An ionisation energy of 6.0 eV, within 0.1 eV, is sought among 13 films with (010) faces. For this purpose, the candidates are calculated individually with SIESTA 5.4.2 at the LDA level. The candidates are listed below together with their band gap, taken from earlier calculations.

| candidate | crystal structure | film | band gap (eV) |
|---|---|---|---|
| KClO3(010) | – | 11 Å, O at the surface | 4.721 |
| GaAlAs2(010) | Cm | 6.0 Å | 0.880 |
| ZnCd2Te2S(010) | Imm2 | 4.3 Å | 1.487 |
| SnSiO4(010) | Cmmm | 12.9 Å | 1.384 |
| SrW2O6(010) | C2/m | 8.8 Å | 1.470 |
| TaVO5(010) | P2_1/m | 5.6 Å | 1.934 |
| PdS2(010) | Pbca | 5.6 Å | 0.568 |
| K2SCl2O5(010) | – | 11 Å, S at the surface | 3.321 |
| Zr2SnO6(010) | – | 8 Å, Sn at the surface | 1.594 |
| K2PdO2(010) | Immm | 7.9 Å | 0.316 |
| ZrHfO4(010) | Pc | 10.1 Å | 3.426 |
| SnS(010) | Pnma | 4.0 Å | 1.171 |
| Pb2TeS(010) | – | 8 Å, S at the surface | 0.452 |

Earlier results for films with (010) faces show that those with a larger band gap mostly have a higher ionisation energy. This was used to guide the choice of candidates.

The search is started with K2PdO2(010), which gives 2.3 eV. Since the value is too low, the search moves to a larger band gap. For ZrHfO4(010), with 3.426 eV, 7.2 eV is obtained. This result is too high, so a crystal with a smaller band gap is taken next: TaVO5(010), with a band gap of 1.934 eV. It gives 7.0 eV. A crystal with a smaller band gap is required because the result lies above the target. GaAlAs2(010), with a band gap of 0.880 eV, is calculated next and gives 5.5 eV. Based on a straight line through the last two values, the target lies at a band gap of approximately 1.231 eV. The closest candidate not yet calculated is SnS(010), at 1.171 eV, and its result is 5.3 eV. The result for SnS(010) moved away from the target, contrary to the rule of thumb, so the band gap alone does not determine the outcome. The search is continued. As the value falls short of the target, a candidate with a larger band gap is chosen, namely Zr2SnO6(010) (1.594 eV), which yields 6.0 eV. As this value lies within the tolerance of the target, the search among the crystals was concluded with this candidate.